**Locating a target product of resistivity and mean free path among crystals of two elements**

The search is for a crystal among 14 crystals of two elements whose product of resistivity and mean free path is 6.22 ×10⁻¹⁶ Ω m², within 0.50 ×10⁻¹⁶ Ω m². Candidates are calculated one at a time with r2SCAN in the unnamed code.

From earlier calculations, the volumes per atom of the candidates are as follows.

| candidate | structure | volume per atom (Å³) |
|---|---|---|
| AlCu5 | P-62m | 11.8 |
| CuPt2 | I4/mmm | 14.1 |
| HfRu | CsCl type | 16.9 |
| MoB2 | I4_1/amd | 8.7 |
| IrRu | P-3m1 | 13.9 |
| Ni2W | Cmcm | 12.1 |
| GaTe | rock salt | 25.2 |
| YAl2 | cubic Laves | 20.2 |
| AlAg | NiAs type | 16.5 |
| NbAu2 | I4/mmm | 17.5 |
| SrZn5 | P6/mmm | 18.2 |
| AlAg | I4_1/amd | 16.5 |
| Hf2Pd | I4/mmm | 19.3 |
| Au3Pd | I4/mmm | 16.8 |

Earlier results for crystals of two elements show that those with a larger volume per atom mostly have a larger product of resistivity and mean free path. This relation guides the choice among the candidates.

1. For AlAg (I4_1/amd), the first candidate, the calculated product of resistivity and mean free path is 8.64 ×10⁻¹⁶ Ω m².
2. Too high a result calls for a smaller volume per atom. The choice falls on CuPt2, whose volume per atom is 14.1 Å³, and it gives 5.95 ×10⁻¹⁶ Ω m².

The value matches 6.22 ×10⁻¹⁶ Ω m² within the tolerance, so this is the crystal sought.